At what pressure does the density of ZrO2 (P4_2/nmc) reach 6.20 g/cm³, within 0.05 g/cm³? This is determined by calculations with PBE in the unnamed plane-wave code. The available settings are limited to -2, -1, 0, 0.9, 2.1, 4.5, 9, 15, 22.5 and 30 GPa, and no runs can be made at other values.

The search begins at 0 GPa, with a result of 5.91 g/cm³.

It is known that pressure raises the density. With the current value too low, this points to 15 GPa as the next setting, which gives 6.38 g/cm³.

A straight line through the last two runs reaches the target at about 9.26 GPa. The nearest setting available is 9 GPa, which gives 6.21 g/cm³.

The result lies within the tolerance of the target value, so the search is complete after three runs.